**Target density of states near the Fermi level for ReMo3S8 (Imm2) and the biaxial strain in the (010) plane that gets there**

For ReMo3S8 (Imm2), at which biaxial strain in the (010) plane does the density of states near the Fermi level come to 0.310 states/eV per atom within 0.004 states/eV per atom? This is settled by r2SCAN+D3(BJ) calculations in VASP. Worth bearing in mind that runs are limited to -2, -1, 0, +1 and +2 %.

A first calculation at -2 % comes out at 0.223 states/eV per atom. Value too low on the first run, at the limit of the range. With only one side left to try, -1 % is the obvious next step. It returns 0.237 states/eV per atom. The last step went the right way but not far enough, so the next run is at 0 %, further on. It gives 0.258 states/eV per atom. On a straight line through the last two results, the target would lie at about +2.5 %. The nearest setting to hand is +2 %. It gives 0.311 states/eV per atom. That is near enough to 0.310 states/eV per atom. Search finished after four runs.